Choosing the strain along [001] under uniaxial stress for a target volume per atom in Ba3ZrHf2O9 (P4/mmm)

The task is to find the strain along [001] under uniaxial stress at which the volume per atom of Ba3ZrHf2O9 (P4/mmm) reaches 14.15 Å³, within 0.03 Å³. We answer this with LDA calculations in VASP 6.6.1. The available settings are -3, -1.5, 0, +1.5 and +3 %. Nothing in between can be computed.

Our starting point is 0 %, with a result of 14.07 Å³. A value that is too low has to be corrected, and because stretching a crystal usually gives it more volume, the correction means going to +1.5 %. That run gives 14.20 Å³. No available setting hits the target. The settings 0 % and +1.5 % are neighbours, and 14.15 Å³ falls between their results without either coming close enough. The best we have is +1.5 %, which gives 14.20 Å³. Interpolating linearly between them, the target would be reached at about +0.9 %.